The aim here is to find at which biaxial strain in the (0001) plane the strain normal to the plane of VCrO3 (R32) comes to 2.07 %, within 0.20 %. I answer this with PBE calculations in VASP. Calculations can be carried out only at the following settings: -2, -1, +1 and +2 %.

I began at +1 % and obtained -1.03 %.

Given that a crystal that is stretched in a plane usually gets thinner across it, and that the value so far was too low, the appropriate next setting was -2 %. At this setting I found 1.96 %. This lies within the tolerance around the target of 2.07 %, so I ended the search after two runs.